**Choosing the pressure that gives MoN2 (P6_3/mmc) a target lattice thermal conductivity at 300 K**

The task in this exercise is to find the pressure that brings the lattice thermal conductivity at 300 K of MoN2 (P6_3/mmc) to 161.17 W/(m K), to within 1.00 W/(m K), using PET-OMat-S+D3(BJ) as implemented in UPET 0.3.1. Calculations are available only at the following settings: 0, 5, 10, 15 and 20 GPa.

At 15 GPa, the first result is 185.04 W/(m K). Because the result is too high and one run gives no direction, we add a run at 20 GPa, which yields 186.15 W/(m K). Reversing direction to 10 GPa gives 180.40 W/(m K). Still short of the target, so we continue to 0 GPa, which gives 161.82 W/(m K). With this result inside the tolerance, the search ends after four runs.

The table below lists every run described above, in the order in which it was made.

| pressure (GPa) | lattice thermal conductivity at 300 K (W/(m K)) |
|---|---|
| 15 | 185.04 |
| 20 | 186.15 |
| 10 | 180.40 |
| 0 | 161.82 |